For ZrTiO4 (Pmma), the strain along [010] under uniaxial stress is sought at which the effective hole mass equals 1.75 mₑ, with a tolerance of 0.01 mₑ. The values are obtained from calculations with PBEsol in VASP. The set of permitted settings comprises -1.5, -0.75, 0, +0.75 and +1.5 % and nothing beyond these.

The search begins at +0.75 %, where the result is 1.72 mₑ.

The value falls short of the target, but one run gives no indication of the direction to take. A second run at 0 % gives 1.74 mₑ.

The value falls within the accepted tolerance, which brings the search to an end after two runs.